This section searches 10 crystals that contain barium for a band gap of 1.626 eV, with a tolerance of 0.100 eV. The calculations use PBEsol in VASP 6.6.1 and proceed candidate by candidate.

The table below lists the formation energy of each candidate, as known from earlier calculations.

| candidate | formation energy (eV/atom) |
|---|---|
| BaRh2Sb2 (I4/mmm) | -0.68 |
| Ba2LaCo3O7 (Pmmm) | -2.01 |
| BaZnPdSb2 (P4/nmm) | -0.71 |
| BaZrPCl (R3m) | -1.32 |
| Ba8P4H2O (I4/mmm) | -1.07 |
| Ba3SeO2 (I4/mmm) | -2.15 |
| BaSrScSbO6 (R3) | -2.82 |
| BaSrO2 (P-6m2) | -2.68 |
| Ba2AuAs (Heusler) | -0.95 |
| Ba3MgSi8 (Cmmm) | -0.20 |

Among crystals that contain barium, a higher formation energy has in earlier results mostly gone together with a smaller band gap. The search draws on this tendency.

Starting with BaSrO2, we obtain 2.678 eV. The next candidate, Ba2LaCo3O7, has a higher formation energy of -2.01 eV/atom, since the last result was too high. It gives 0.000 eV. By a linear estimate from the last two results, the target corresponds to a formation energy near -2.42 eV/atom. The closest remaining candidate is Ba3SeO2 (-2.15 eV/atom), which yields 1.610 eV. With this result the target is met within the tolerance. This crystal is the answer, and the search took three runs.